ZrO2 (P4_2/mnm): setting the maximum zone-centre phonon frequency without LO shift by biaxial strain in the (100) plane

Search log for ZrO2 (P4_2/mnm): which biaxial strain in the (100) plane gives a maximum zone-centre phonon frequency without LO shift of 761.8 cm⁻¹, with a tolerance of 1.0 cm⁻¹? Each point is a PBE calculation in VASP. Of all possible settings, only -2.4, -1.2, 0, +1.2 and +2.4 % can be used in a run.

The search starts at 0 %, which gives 748.8 cm⁻¹. Below target so far. To find out which way to go, the next run is at +2.4 % and gives 732.6 cm⁻¹. The target should fall at about -1.9 %, going by a straight line through the last two runs. -2.4 % is the nearest available choice and gives 762.1 cm⁻¹. Close enough to 761.8 cm⁻¹. Done after three runs.